### Finding the biaxial strain in the (0001) plane that gives NaAlO2 (R-3m) a wanted strain normal to the plane

Question: at what biaxial strain in the (0001) plane is the strain normal to the plane of NaAlO2 (R-3m) equal to -0.8 %, within 0.1 %? Method: PET-OMat-S calculations with UPET 0.3.1. Only the settings -2.4, -1.2, +1.2 and +2.4 % are available for runs.

The first run, at -2.4 %, gives 0.7 %. The value is too high. Since a crystal that is stretched in a plane usually gets thinner across it, the next setting to try is +1.2 %, which gives -0.4 %. A linear estimate from the last two runs points to about +2.5 %, so we run at +2.4 %, the closest setting, and get -0.8 %. The result is within the tolerance, so no more runs are needed. The search took three runs.

All runs described so far are collected in the following table in the order of calculation.

```
strain (%)  normal strain (%)
-2.4                      0.7
1.2                      -0.4
2.4                      -0.8
```